# Locating a desired value of degree of spin polarisation near the Fermi level among crystals of space group Fm-3m

Among 11 crystals of space group Fm-3m, a crystal with a degree of spin polarisation near the Fermi level of 67.48 %, within 4.00 %, was sought by calculating the degree of spin polarisation near the Fermi level of one candidate after another with PBE in SIESTA.

The candidates and their volume per atom, as known from earlier calculations, are set out below.

```
candidate  volume per atom (Å³)
Rb2TiAgF6                  17.5
Ba2NbRuO6                  13.6
Ba2ZrRuO6                  14.1
Cs2MoCl6                   31.9
Ag3Mo                      17.3
CoCu3                      11.8
NbFe3                      12.9
FeCu2H6                     6.3
BaSrRu2O6                  12.9
Rb2CrF6                    17.9
Rb2KVF6                    17.9
```

For crystals of space group Fm-3m, earlier calculations indicate that the degree of spin polarisation near the Fermi level is mostly higher where the volume per atom is larger. The search made use of this.

The initial candidate, Rb2CrF6, has a calculated degree of spin polarisation near the Fermi level of 100.00 %. The value being too high, the search turns to CoCu3, which has a smaller volume per atom (11.8 Å³). Its calculated value is 76.60 %. Too high a value calls for a smaller volume per atom, so FeCu2H6, with 6.3 Å³, follows and gives 67.77 %. Its result meets the target of 67.48 % within the tolerance, which identifies it as the crystal sought.